Finding the strain along [100] under uniaxial stress at which Al2Ga3InAs4P2 (P1) reaches a target density

Which strain along [100] under uniaxial stress gives Al2Ga3InAs4P2 (P1) a density of 4.30 g/cm³, allowing 0.01 g/cm³? The answer comes from calculations with PET-OMat-S, run in UPET 0.3.1. Runs can only be done at -2, -1, 0, +1 and +2 %. Nothing in between is available.

Starting at 0 %, the calculation returns 4.34 g/cm³.

The value so far is too high. Since stretching a crystal usually lowers its density, the next run moves to +2 %, which gives 4.30 g/cm³. That is close enough to the target of 4.30 g/cm³, so the search stops here after two runs.